The problem is to find which of 10 crystals of space group P-62m that contain tellurium has a density of 3.6 g/cm³, within 0.2 g/cm³. The density is calculated with SevenNet-0 in SevenNet 0.13.0, for one candidate at a time. For all candidates, the mean atomic mass is known in advance. The values are as follows.

```
candidate  mean atomic mass (u)
Lu5Sc3Te                    126
Lu8Te                       170
Li4Te6CO                     68
Zr6NiTe2                     96
Zr6FeTe2                     95
K5NaTe3                      67
Sc8Te                        54
Ag4Te6CO                    102
Lu3Sc5Te                     97
Zr6TiTe2                     94
```

The choice is guided by a tendency seen in earlier results for crystals of space group P-62m that contain tellurium: a higher mean atomic mass mostly goes with a higher density.

The first calculation, for Li4Te6CO, yields a density of 4.7 g/cm³. This is too high, so a crystal with a lower mean atomic mass is taken next: Sc8Te, with a mean atomic mass of 54 u. It gives 3.7 g/cm³. The value is within the tolerance of the target, and this crystal is the one sought.